**Search of crystals that contain indium for a target bulk modulus**

Candidates: 11 crystals that contain indium. The bulk modulus of each is calculated in turn with PET-OMAD-S in UPET 0.3.1 until one reaches 219.7 GPa within 5.0 GPa. For each candidate, formation energy is already available from earlier calculations:

<table>
<tr><th>candidate</th><th>structure</th><th>formation energy (eV/atom)</th></tr>
<tr><td>In3Ag3Te5Se</td><td>Cm</td><td>-0.20</td></tr>
<tr><td>Ga4InAs5</td><td>R3m</td><td>-0.27</td></tr>
<tr><td>Zr3InN4</td><td>Pm-3m</td><td>-1.32</td></tr>
<tr><td>AlGa2In3As3P3</td><td>Cm</td><td>-0.25</td></tr>
<tr><td>In2SbAs</td><td>P3m1</td><td>-0.11</td></tr>
<tr><td>Ga6InSb7</td><td>R3m</td><td>-0.11</td></tr>
<tr><td>InB4Sb5</td><td>R3m</td><td>0.38</td></tr>
<tr><td>Ga2In2Sb3P</td><td>P-42m</td><td>-0.10</td></tr>
<tr><td>GaIn2Sb3</td><td>P3m1</td><td>-0.07</td></tr>
<tr><td>AlGa2In3Sb6</td><td>P1</td><td>-0.09</td></tr>
<tr><td>YSc2In2N5</td><td>Amm2</td><td>-1.08</td></tr>
</table>

Guide for crystals that contain indium: a higher formation energy mostly means a lower bulk modulus, according to earlier results.

The first candidate is Ga6InSb7, with a bulk modulus of 46.3 GPa. The last value is too low. Moving to a lower formation energy, the next candidate is Zr3InN4, with -1.32 eV/atom. It gives 220.0 GPa. This crystal satisfies the requirement, so no further candidates are checked. Total: two runs.